We look for a crystal among 9 crystals of space group Pnma whose minimum direct gap is 4.75 eV, within 0.20 eV. The minimum direct gap is calculated with PBEsol, using CP2K, for one candidate after the other. Before these calculations, the structures had been relaxed with another method, PBE. The following table shows the known mean atomic mass of each candidate.

| candidate | mean atomic mass (u) |
|---|---|
| SrBr2 | 82.48 |
| KSn3P3 | 69.74 |
| PbZrO3 | 69.28 |
| HfPbS3 | 96.37 |
| InBiO3 | 74.36 |
| TaTlS3 | 96.30 |
| LaLuO3 | 72.38 |
| LaYO3 | 55.16 |
| TlAgSe | 130.41 |

In earlier results for crystals of space group Pnma, the mean atomic mass and the minimum direct gap mostly move in opposite directions, so a higher mean atomic mass points to a smaller minimum direct gap. This guides the choice. The first candidate is HfPbS3, with a minimum direct gap of 1.38 eV. Too low. The next choice is LaYO3, with a lower mean atomic mass of 55.16 u, and it yields 4.71 eV. After two runs, we have found a match: LaYO3, with 4.71 eV.